The task was to determine at which pressure RbAgI2 (P-3m1) has a minimum direct gap of 2.28 eV to within 0.01 eV. I answered it with PBEsol runs in Quantum ESPRESSO. In this setup, runs are possible only at 0, 1, 2, 3 and 4 GPa.

I started at 0 GPa and obtained 2.20 eV.

I started at the end of the available range and got a value that was too low. That leaves only the settings on one side, and I continued with 1 GPa, which gave 2.28 eV.

The result lies within the tolerance of the target, so no further runs are needed.